Calculations with PBEsol in Quantum ESPRESSO are used to find at which pressure the elastic constant C12 of LiZnP (half-Heusler) comes to 62 GPa, within 2 GPa. Runs could be performed at 0, 3, 6 and 12 GPa and at no other settings.

To begin with, a run at 0 GPa gives 40 GPa. With the first run placed at the extreme end of the range and its result too low, the search could only move in one direction. 3 GPa was therefore tried next, giving 50 GPa. The last two runs, joined by a straight line, point to about 6.6 GPa. The closest available setting, 6 GPa, gives 61 GPa. That result is within the tolerance, and no further runs were needed.